The question was which of 10 crystals that contain aluminium has a formation energy of -1.251 eV/atom, within 0.090 eV/atom. The formation energy had to be calculated with PBEsol in VASP for one candidate at a time.

As a starting point, here are the volumes per atom of the candidates from earlier calculations.

| candidate | structure | volume per atom (Å³) |
|---|---|---|
| AlCuRu | I4mm | 12.85 |
| ScAl4BN6 | P3m1 | 10.35 |
| AlNiPt | I4mm | 12.80 |
| AlAg3O3 | R32 | 14.21 |
| CdAl2O4 | R3m | 10.91 |
| AlSb | Cmcm | 22.94 |
| ScAlGaN3 | Cc | 11.87 |
| V3AlO6 | Pm | 9.94 |
| Al4NiCu3 | P4/mmm | 12.57 |
| AlGaCu2Se2S2 | C2 | 19.74 |

To choose the next candidate, I relied on earlier results for crystals that contain aluminium: those with a larger volume per atom mostly show a higher formation energy.

1. The first candidate was CdAl2O4, for which the formation energy came out as -2.485 eV/atom.
2. This value is too low. A larger volume per atom was called for, so I chose AlAg3O3, at 14.21 Å³, which gave -0.758 eV/atom.
3. A straight line through the last two results puts the target at a volume per atom of about 13.27 Å³. Of the candidates left, AlCuRu comes nearest, at 12.85 Å³, and it gave -0.161 eV/atom.
4. The result for AlCuRu moved away from the target, against the rule of thumb, so the volume per atom is evidently not all that counts. I continued the search nonetheless. As the value was too high, I moved to ScAlGaN3, whose volume per atom of 11.87 Å³ is smaller. It gave -1.274 eV/atom.

That result identifies the crystal I was looking for, and no further candidates were examined.